The task: find, among 8 crystals that contain molybdenum, a crystal whose Young's modulus is 64 GPa within 5 GPa. We run SevenNet-0 in SevenNet 0.13.0, one candidate at a time.

Earlier calculations provide the mean nearest-neighbour distance for every candidate, listed in the following table.

| candidate | structure | mean nearest-neighbour distance (Å) |
|---|---|---|
| TiMo | Cmmm | 2.68 |
| Co6WMo | P4/mmm | 2.54 |
| AlW2Mo3 | Pm | 2.70 |
| TaWMoN3 | R3 | 2.20 |
| WMoSi4 | Imma | 2.61 |
| MoAsP | Cm | 2.44 |
| Co3Ni3Mo2 | P4mm | 2.53 |
| Co2RhMo | P3m1 | 2.55 |

We can use what is known for crystals that contain molybdenum. In earlier results, those with a larger mean nearest-neighbour distance mostly had a lower Young's modulus, so that is how we pick.

1. For TaWMoN3, the first candidate, the Young's modulus is 256 GPa.
2. Too high, which points to a larger mean nearest-neighbour distance. TiMo, at 2.68 Å, gives 100 GPa.
3. Above the target, so a larger mean nearest-neighbour distance is next: AlW2Mo3 with 2.70 Å. Result: 61 GPa.

The search stops with this crystal, since it is the one we were looking for.